The aim of this search is to find the biaxial strain in the (0001) plane at which the density of SiC (wurtzite) reaches 3.192 g/cm³, within 0.009 g/cm³. The question is answered with PBE calculations in GPAW. For this question, the available settings are -1.5, -0.75, 0, +0.75 and +1.5 %. Runs at any setting in between cannot be made.

The search begins at 0 %, where the result is 3.149 g/cm³.

So far the value is too low. Since stretching a crystal usually lowers its density, the next setting should lie on the side that corrects this, and -0.75 % was chosen. It gave 3.192 g/cm³. This result lies close enough to the target, so no further runs are needed.